Goal: find the biaxial strain in the (0001) plane at which the in-plane stress of LaLuAl2O6 (R32) reaches 9.5 GPa, within 1.0 GPa. We run PBE calculations in VASP 6.6.1. The setup allows runs at -2.4, -1.2, +1.2 and +2.4 % and at no other settings.

At -2.4 % the calculation returns -11.8 GPa.

The value so far is too low. Since more stretching needs more tensile stress, the next run moves to -1.2 %, which gives -5.6 GPa.

The linear estimate from the last two runs points to +1.7 %. We run at +1.2 %, the closest setting we have, and get 5.2 GPa.

Drawing a straight line through the last two points puts the target near +2.2 %. At +2.4 %, the nearest option, we obtain 9.9 GPa.

This meets the target of 9.5 GPa, so no further runs are needed.